Problem: which of 12 crystals that contain phosphorus has a minimum direct gap of 1.7 eV, within 0.1 eV? I calculate the minimum direct gap with optB88-vdW in CP2K 2026.2, one candidate at a time. Known in advance is the mean atomic mass of each candidate, as follows.

| candidate | structure | mean atomic mass (u) |
|---|---|---|
| AlInAsP | P3m1 | 61.92 |
| Al2GaP3 | Imm2 | 36.10 |
| Ag3P | ReO3 type | 88.65 |
| Cu3P | ReO3 type | 55.40 |
| Na3P | ReO3 type | 24.99 |
| ZnSnP2 | P-4m2 | 61.51 |
| Ca2PCl | R-3m | 36.65 |
| LiMgP | half-Heusler | 20.74 |
| BP | wurtzite | 20.89 |
| Na3PS4 | I-43m | 28.52 |
| BP | Fmm2 | 20.89 |
| Al3AsP2 | P3m1 | 36.30 |

Among crystals that contain phosphorus, a higher mean atomic mass has mostly gone with a smaller minimum direct gap in earlier results, and this guides my choice.

I start with BP (wurtzite), whose minimum direct gap comes out as 2.9 eV. To bring the value down I need a higher mean atomic mass, so I calculate ZnSnP2 (61.51 u) and find 0.4 eV. The straight line through the last two results crosses the target at a mean atomic mass of about 40.39 u. I therefore calculate Ca2PCl (36.65 u), which gives 1.7 eV. That matches the target of 1.7 eV within the tolerance, so I stop here.